For Ba (bcc), the share of Ba replaced by Sr is varied until the density comes within 0.05 g/cm³ of 3.42 g/cm³, with each setting calculated in GPAW at the PBEsol level. Only the settings 0, 25, 50, 75 and 100 % are available for runs.

A first calculation at 75 % yields 3.14 g/cm³. With the value too low and the direction unknown, the next run is placed at 100 %, where 2.86 g/cm³ is found. A straight line through the last two runs reaches the target at about 50 %. The nearest available setting, 50 %, is used next and gives 3.40 g/cm³. With this result inside the tolerance, the search is complete after three runs.